### Searching crystals that contain oxygen for a given electronic permittivity

Among 10 crystals that contain oxygen, one is wanted with an electronic permittivity of 5.43, give or take 0.09. The electronic permittivity comes from r2SCAN calculations in the unnamed code, run for one candidate at a time. For each candidate, the minimum direct gap is known from earlier calculations:

| candidate | structure | minimum direct gap (eV) |
|---|---|---|
| MgTaNbO6 | P-42_1m | 2.87 |
| CaO | rock salt | 4.57 |
| Ge2N2O | Cmc2_1 | 3.52 |
| TiO2 | I4_1/amd | 2.86 |
| Ba4Ta2O9 | P6_3/m | 4.59 |
| Ba2TiSnO6 | Fm-3m | 3.46 |
| MgTiO3 | P4mm | 3.70 |
| ZrO2 | P4_2/nmc | 4.71 |
| PbTiO3 | P4mm | 3.18 |
| TaBO4 | I4_1/amd | 4.07 |

The choice here is guided by earlier results for crystals that contain oxygen, where a larger minimum direct gap has mostly come with a lower electronic permittivity. The first candidate is Ba4Ta2O9, and its electronic permittivity comes out as 3.63. Since the result is below the target, a crystal with a smaller minimum direct gap comes next. PbTiO3, at 3.18 eV, gives 5.94. Drawing a straight line through the two latest results, the target should lie near a minimum direct gap of 3.49 eV. The closest remaining candidate is Ge2N2O (3.52 eV), which yields 3.83. The last two results, joined by a straight line, suggest a minimum direct gap of about 3.26 eV. Next is therefore Ba2TiSnO6, at 3.46 eV, the nearest remaining candidate, giving 4.87. After four runs, the search ends without a match. The results so far and the rule that guided the search point to a minimum direct gap between 3.18 eV and 3.46 eV, but none of the untried candidates falls in that range. The closest result was that of PbTiO3, at 5.94.